## Which of the crystals that contain zirconium has the effective electron mass we want

We look for a crystal with an effective electron mass of 0.808 mₑ, within 0.010 mₑ, among 10 crystals that contain zirconium, calculating one candidate after another with GLLB-SC in GPAW 26.7.0. The crystal structures had already been relaxed with r2SCAN+D3(BJ) before these calculations were made.

The band gap of every candidate is known from earlier calculations and is listed here.

| candidate | structure | band gap (eV) |
|---|---|---|
| ZrSn2Se3S3 | Cm | 1.079 |
| ZrCl4 | P2/c | 5.973 |
| ZrPtS4 | P2/m | 1.192 |
| ZrSeS | C2/m | 1.490 |
| ZrS2 | CdI2 type | 1.949 |
| ZrSn3Se4S4 | P-3m1 | 1.408 |
| ZrHfTiS6 | R3 | 1.342 |
| ZrSn2S6 | C2/m | 1.657 |
| ZrSnSe2S2 | P3m1 | 1.356 |
| Zr4HfPtS12 | C2/m | 1.871 |

For crystals that contain zirconium, past results indicate that the band gap and the effective electron mass tend to rise together. A larger band gap therefore points to a larger effective electron mass, which informs the next choice.

We start with ZrSeS, which gives 0.677 mₑ. That is too low, so the next candidate should have a larger band gap: Zr4HfPtS12, with 1.871 eV. It gives 0.802 mₑ. With that result, the search has found its crystal, after two runs.